Screening crystals of three elements for a given minimum direct gap

Which of 10 crystals of three elements has a minimum direct gap of 5.142 eV, within 0.200 eV? The minimum direct gap is calculated with GLLB-SC in GPAW, one candidate at a time. A separate relaxation with PBE gave the crystal structures used here. The table below gives the known mean atomic mass of each candidate.

| candidate | structure | mean atomic mass (u) |
|---|---|---|
| MgBeSe2 | P6_3mc | 47.81 |
| Cd6Se5S | P3m1 | 91.78 |
| HfGe3F10 | Pmmm | 41.88 |
| Cd2SeS | Cm | 83.96 |
| Li4TiO4 | Cmcm | 15.51 |
| ZrHfO4 | Cmmm | 55.62 |
| Cd3Te2Se | P3m1 | 111.90 |
| K5NaSe3 | P-62m | 50.60 |
| PbTiO3 | cubic perovskite | 60.61 |
| Ga2CS | R3m | 45.88 |

The choice follows a trend seen in earlier results for crystals of three elements. Those with a higher mean atomic mass mostly have a smaller minimum direct gap.

We start with Cd6Se5S. The calculated minimum direct gap is 1.421 eV. This lies below the target. We therefore try Ga2CS, whose mean atomic mass is lower, at 45.88 u. Its result is 1.781 eV. Since the result is too low, Li4TiO4 comes next. Its mean atomic mass of 15.51 u is lower. The calculation gives 7.278 eV. This lies above the target. We therefore try HfGe3F10, whose mean atomic mass is higher, at 41.88 u. Its result is 5.273 eV. The crystal matches the target within the tolerance. The search ends.